The question is which of 11 films with (110) faces has an ionisation energy of 5.321 eV, within 0.100 eV. I calculated the ionisation energy with LDA in VASP, one candidate at a time. The atomic positions and cells were relaxed with PBEsol first, and the calculations here were run on those structures.

Here is the band gap for each candidate, taken from earlier calculations:

| candidate | crystal structure | film | band gap (eV) |
|---|---|---|---|
| Cu4SO(110) | P-43m | 6.4 Å | 0.63 |
| GeSe2(110) | I-42d | 12.2 Å | 1.38 |
| Hg2TeSe(110) | Pmc2_1 | 11.6 Å | 0.28 |
| In2Ge2O7(110) | C2/m | 15.7 Å | 1.53 |
| TiC(110) | zinc blende | 10.0 Å | 0.20 |
| SiS2(110) | I-42d | 11.7 Å | 2.36 |
| SnPb4Se5(110) | I4/mmm | 12.1 Å | 0.59 |
| CsF(110) | rock salt | 6.3 Å | 4.08 |
| ScN(110) | rock salt | 9.5 Å | 0.27 |
| PtSnS4(110) | Imma | 5.1 Å | 0.30 |
| SiGe(110) | zinc blende | 11.8 Å, H-capped | 0.89 |

What helps here is that, in earlier results for films with (110) faces, a larger band gap has mostly come with a higher ionisation energy. So the band gap can guide which one to check.

First up: Cu4SO(110), with an ionisation energy of 5.555 eV. That's above the target. Next is PtSnS4(110), whose band gap is smaller at 0.30 eV, and it gives 5.835 eV. PtSnS4(110) went in the opposite direction to what the band gap suggested, so the band gap is only a rough guide. Since the result is above the target, I picked a crystal with a smaller band gap, ScN(110) with 0.27 eV, and got 3.651 eV. That's below the target. Next is Hg2TeSe(110), whose band gap is larger at 0.28 eV, and it gives 5.254 eV. It's within the tolerance, so this is the one. Total: four runs.